We want to find the biaxial strain in the (001) plane at which the volume per atom of MnFeNi6 (Cmmm) reaches 11.145 Å³, within 0.020 Å³. To answer this, we run MACE-MPA-0 calculations in MACE. Keep in mind that runs are possible at -1.5, 0, +1.5 and +3 % and at no other settings.

Our starting point is 0 %. There the result is 11.297 Å³. The result is too high. Physics helps with the next choice here: stretching a crystal usually gives it more volume. Following this, we move to -1.5 %, which gives 11.134 Å³. The result is within the tolerance of the target value, so no further runs are needed. In total the search took two runs.